A crystal with a target Young's modulus among crystals that contain gallium

Among 11 crystals that contain gallium, the aim is one with a Young's modulus of 57.85 GPa, within 2.00 GPa. Candidates are calculated one after another with SevenNet-l3i5 in SevenNet.

The volume per atom for each candidate, from earlier calculations:

| candidate | structure | volume per atom (Å³) |
|---|---|---|
| GaCuO2 | P3m1 | 12.299 |
| GaFe6Sn | P-6m2 | 13.094 |
| Al2Ga2InAs5 | Cm | 24.863 |
| Al2Ga2InP5 | Imm2 | 21.808 |
| GaIn5Sb2As3P | Cm | 30.146 |
| AlGa3In2Sb6 | Cm | 32.166 |
| Ga5InAs6 | P31m | 24.744 |
| Mn6GaAuC2 | P4/mmm | 11.966 |
| Al2GaInSb2As2 | C2 | 28.178 |
| Al3Ga2InP6 | Cm | 21.648 |
| AlGa2As3 | Imm2 | 23.813 |

The choice of candidates rests on earlier results for crystals that contain gallium: those with a larger volume per atom mostly have a lower Young's modulus. The first candidate is GaCuO2, with a Young's modulus of 61.32 GPa. Since the value is too high, the next choice is GaFe6Sn, whose volume per atom is larger at 13.094 Å³. The result is 117.89 GPa. Against the rule of thumb, GaFe6Sn moved the value away from the target. The volume per atom evidently does not decide alone. I continued from there. Since the value is too high, the next choice is GaIn5Sb2As3P, whose volume per atom is larger at 30.146 Å³. The result is 53.11 GPa. A linear estimate through the last two results puts the volume per atom at about 28.898 Å³. The nearest remaining crystal, Al2GaInSb2As2 at 28.178 Å³, gives 58.58 GPa. This crystal is the one being sought, so the search ends after four runs.